Calculations with PBEsol in GPAW 26.7.0 were used to find the biaxial strain in the (001) plane at which the mean nearest-neighbour distance of Si3Ge3SnC (Cm) came to 2.199 Å, to within 0.002 Å. Runs were available for -1.5, 0, +1.5 and +3 %, and only for these.

The search began at 0 %, which gave 2.186 Å.

It is known that stretching a crystal usually moves its atoms apart. With the value too low, +3 % was chosen next and gave 2.210 Å.

A straight line through the last two runs reached the target at about +1.6 %. The nearest available setting was +1.5 %, which gave 2.198 Å.

Since this met the target within the tolerance, the search was complete after three runs.